For ScS (rock salt), the question is which share of S replaced by N brings the density to 3.85 g/cm³, within 0.03 g/cm³. Runs with PBEsol in VASP settle it. We are restricted to the settings 0, 25, 50, 75 and 100 %, since these are the only ones for which calculations can be run.

We begin at 0 % and obtain 3.74 g/cm³. The first run used a setting at one end of the available range, and its value came out too low. Only the settings on one side of it therefore remain, and the next is 25 %, which gives 3.84 g/cm³. The target of 3.85 g/cm³ is thus met within the tolerance, and the search ends.